**Search of films with (001) faces for a crystal of given electron affinity**

I search 15 films with (001) faces for an electron affinity of 1.086 eV ± 0.200 eV, calculating one candidate after another with LAK in VASP 6.6.1. Before these calculations, all structures were relaxed with PBEsol.

The table below lists the band gap of every candidate, taken from earlier calculations.

```
candidate       crystal structure                     film  band gap (eV)
Ti5Se2O8(001)                   –  12 Å, Se at the surface           0.77
SiGeO4(001)                P2_1/c                    9.4 Å           3.47
CdS(001)                rock salt                    5.4 Å           1.62
Sr3Cd2S5(001)                   –  15 Å, Cd at the surface           1.13
RbHfAgTe3(001)             P2_1/m                   10.0 Å           1.10
Sr3Zn2S5(001)                   –  15 Å, Zn at the surface           0.81
PbTe(001)               rock salt                   16.1 Å           1.14
GeSnO4(001)                     –    8 Å, O at the surface           1.60
ScInN2(001)              I4_1/amd                    9.1 Å           0.72
NaAsBrF5(001)                   –   8 Å, Br at the surface           3.74
SnS2(001)                   Fd-3m                   10.4 Å           1.40
SrS(001)                        –  15 Å, Sr at the surface           3.06
RbCl(001)               rock salt                   19.6 Å           5.41
LiI(001)                rock salt                   11.8 Å           5.21
HfO2(001)                  P2_1/c                    7.8 Å           4.71
```

For films with (001) faces, earlier results show band gap and electron affinity mostly moving in opposite directions: a larger band gap usually means a smaller electron affinity. I pick candidates accordingly.

1. I start with Ti5Se2O8(001), which gives 5.636 eV.
2. That is too high, so I turn to a crystal with a larger band gap: RbCl(001), at 5.41 eV. It gives 1.040 eV.

This crystal fits the requirement. Search complete.